## Which biaxial strain in the (100) plane gives Si7Ge9 (Pm) the density we want

At what biaxial strain in the (100) plane does the density of Si7Ge9 (Pm) come to 4.229 g/cm³ (within 0.010 g/cm³)? To find out, we ran PBEsol calculations in GPAW. The available settings are -2.4, -1.2, 0, +1.2 and +2.4 %, and no others can be run.

We start at 0 % and get 4.086 g/cm³.

So far the result is too low. The physics helps here: stretching a crystal usually lowers its density. Following that, we go to -1.2 %, which gives 4.160 g/cm³.

A linear estimate from the last two runs gives about -2.3 %. The nearest setting we can use is -2.4 %, and it gives 4.231 g/cm³.

This falls inside the tolerance, so the search is finished.